Which of 14 crystals of space group Pmmm that contain oxygen has a band gap of 1.19 eV, within 0.10 eV? Calculations with LDA in GPAW 26.7.0, one candidate at a time, can find out. Before these calculations, the crystal structures had been relaxed with r2SCAN.

For every candidate, the mean atomic mass is known in advance, as follows.

```
candidate   mean atomic mass (u)
W3GeO8                      62.7
W3MoO12                     52.5
GeSnO4                      42.6
TiSi2SnO8                   29.2
TiSiO4                      23.3
SrCaTiSnO6                  39.0
GeSn3O8                     46.4
SiGeO4                      27.5
BaSrTiSnO6                  48.8
TaRuO4                      57.7
HfTi2NbO8                   41.3
SnSiO4                      35.1
TiGeO4                      30.7
TaIrO4                      72.9
```

Previous results offer a hint for crystals of space group Pmmm that contain oxygen: where the mean atomic mass is higher, the band gap is mostly smaller.

Starting with HfTi2NbO8, the calculation gives 0.00 eV.

Since the value is below the target, TiSiO4 follows, its mean atomic mass of 23.3 u being lower. It returns 1.15 eV.

That matches the target of 1.19 eV, so this crystal is the one sought.